For RbLaO2 (R-3m), which pressure brings the minimum direct gap to 4.98 eV, give or take 0.01 eV? We find out by running mBJ in VASP. The crystal structures had been relaxed beforehand, using PBEsol. Only the settings 0, 2.5, 5 and 7.5 GPa can actually be computed here.

We start at 0 GPa and get 5.05 eV.
We started at the edge of the range and landed too high. From here the search can only go one way, so we try 5 GPa. This gives 4.91 eV.
From a linear estimate, the target should lie near 2.5 GPa. The closest setting available is 2.5 GPa, giving 4.98 eV.
That is within the tolerance, so the search ends here after three runs.